The question is at which strain along [010] under uniaxial stress the band gap of Li5PS4Cl2 (Amm2) reaches 3.12 eV, within 0.01 eV. Calculations with r2SCAN in GPAW 26.7.0 are used to answer it. It should be recorded that runs were possible at -1.5, -0.75, 0, +0.75 and +1.5 % and at no other settings.

The series began at 0 %, with a result of 3.09 eV. The value falls short of the target, and one run alone does not indicate the direction. A second run at +1.5 % gave 3.14 eV. A straight line through the last two runs reaches the target at about +0.90 %. The nearest available setting, +0.75 %, gave 3.12 eV. This result falls within the accepted tolerance around the target of 3.12 eV. No further setting was tested.